The thickness of a film with (001) faces that gives Ir (fcc) a chosen work function

This entry records a search for the thickness of a film with (001) faces at which Ir (fcc) attains a work function of 5.830 eV to within 0.008 eV, using PBEsol in Quantum ESPRESSO 7.5. For this question the available runs cover 3.8, 7.7, 11.5 and 15.3 Å only.

The search begins at 7.7 Å, where the result is 5.687 eV. The value lies below the target. With only one point it is unclear in which direction to move, so the next run is at 15.3 Å. It gives 5.657 eV. Moving in that direction took the value further from the target, so the next run is made at 3.8 Å, in the opposite direction, and gives 5.827 eV. The result lies within the allowed deviation from the target, so the search ends after three runs.